Which thickness of a film with (110) faces brings the mean nearest-neighbour distance of TlBr (rock salt) to a set value

For TlBr (rock salt), the mean nearest-neighbour distance is to be brought to 3.18 Å, within 0.01 Å, by choosing the thickness of a film with (110) faces. Calculations with PBEsol in SIESTA at different settings settle the question. Calculations are available only at 4.6, 9.3, 13.9 and 18.6 Å, so the answer has to be chosen from among these settings.

We begin at 13.9 Å and obtain 3.15 Å. The value is below the target, but one run alone does not show the direction, so we try 4.6 Å next and obtain 3.06 Å. This moved away from the target, so we turn round and try 18.6 Å, on the other side, obtaining 3.18 Å. This meets the target of 3.18 Å within the tolerance, which ends the search.